Goal: find, among 10 crystals that contain oxygen, a crystal with a mean nearest-neighbour distance of 2.28 Å, within 0.02 Å. We run r2SCAN in the unnamed code on one candidate at a time. For guidance, this is the known mean atomic mass of each candidate:

```
candidate	structure	mean atomic mass (u)
GeSn3O8	I-42m	46.40
TiSi3O8	P-4m2	21.68
KCrO2	C2/m	30.77
Ba4ZrHfPb2O12	I4/mmm	71.27
NaNbO3	C2/c	32.78
NbO2	rutile	41.63
NaNiO2	C2/m	28.42
SiGeO4	P2_1	27.45
Ga4SiSnO10	Amm2	36.60
InFeO3	R32	43.73
```

Earlier results for crystals that contain oxygen show that those with a higher mean atomic mass mostly have a larger mean nearest-neighbour distance. We can use that to guide the choice. We begin with GeSn3O8 and get a mean nearest-neighbour distance of 1.93 Å. This is too low. A crystal with a higher mean atomic mass is next. This is Ba4ZrHfPb2O12, with a mean atomic mass of 71.27 u. It gives 2.27 Å. This crystal fits, and the search ends after two runs.